Calculations with LDA in CP2K 2026.2, one candidate at a time, should find which of 10 crystals of space group R32 that contain oxygen has a minimum direct gap of 2.49 eV within 0.10 eV. A relaxation with PBE precedes these calculations and supplies the structures. We start from the mean atomic mass of each candidate, which the table gives:

| candidate | mean atomic mass (u) |
|---|---|
| AlInO3 | 38.0 |
| LaYAl2O6 | 37.8 |
| LaY3B4O12 | 32.0 |
| LaGa3B4O12 | 29.2 |
| ScInO3 | 41.6 |
| LaAl2SbO6 | 41.1 |
| Ga3InB4O12 | 28.0 |
| ScGaO3 | 32.5 |
| ZnSnO3 | 46.4 |
| ScAlO3 | 24.0 |

Earlier results for crystals of space group R32 that contain oxygen show that those with a higher mean atomic mass mostly have a smaller minimum direct gap, and this guides the choice of the next candidate.

A first calculation for ScGaO3 yields 3.60 eV.

This is too high, so the next candidate has a higher mean atomic mass: AlInO3, with 38.0 u. It gives 2.46 eV.

So the search ends here, with the crystal it looks for.